### Mean nearest-neighbour distance of InSn (Cmme) as a function of pressure

Target: a mean nearest-neighbour distance of 3.2520 Å (tolerance 0.0020 Å) for InSn (Cmme), adjusted through the pressure. Method: rev-vdW-DF2, CP2K. Within this data set, the setting takes the values 0, 0.5, 1 and 1.5 GPa only.

At 0 GPa, the first calculation yields 3.2801 Å.

Because pressure usually brings the atoms closer together and the present value is too high, setting 0.5 GPa was taken next. It gave 3.2662 Å.

Drawing a straight line through the last two points places the target at about 1.01 GPa. The run at 1 GPa, the nearest available setting, gives 3.2534 Å.

This value lies within the tolerance of the target, and the search stops here.